Which of 12 crystals of three elements has a formation energy of -2.579 eV/atom, within 0.100 eV/atom? Candidates are calculated one after another with MACE-MPA-0+D3(BJ), run in MACE 0.3.16. Earlier calculations give the following values of volume per atom for the candidates.

```
candidate         volume per atom (Å³)
Cd4HgTe5 (Cm)                    35.14
Ba2Ta2O7 (Fd-3m)                 15.15
Al5InAs6 (Cm)                    23.57
GeSn2Se6 (P-31m)                 24.36
AlGa5Sb6 (C222)                  28.73
Zn2CdS3 (Cmc2_1)                 21.23
HfGeO4 (I4_1/a)                  10.39
HfSiO4 (P-3m1)                   22.71
Na2GeS3 (Cmc2_1)                 24.41
Si3SnO8 (Immm)                    9.05
WMo3S8 (Imm2)                    17.86
TaInO4 (P2/c)                    12.33
```

The choice was guided by earlier results for crystals of three elements: where the volume per atom is larger, the formation energy is mostly higher as well.

The search starts with Cd4HgTe5, for which a formation energy of -0.304 eV/atom is obtained. Too high. Next comes Zn2CdS3, whose volume per atom is smaller (21.23 Å³). Result: -0.805 eV/atom. The result is too high, so a crystal with a smaller volume per atom is taken next: HfGeO4, with 10.39 Å³. It gives -2.866 eV/atom. From a straight line through the two latest results, a volume per atom of about 11.90 Å³ is expected to meet the target. TaInO4, with 12.33 Å³, is nearest among the remaining ones. Result: -2.566 eV/atom. The target is met by TaInO4, at -2.566 eV/atom. The search ends after four runs.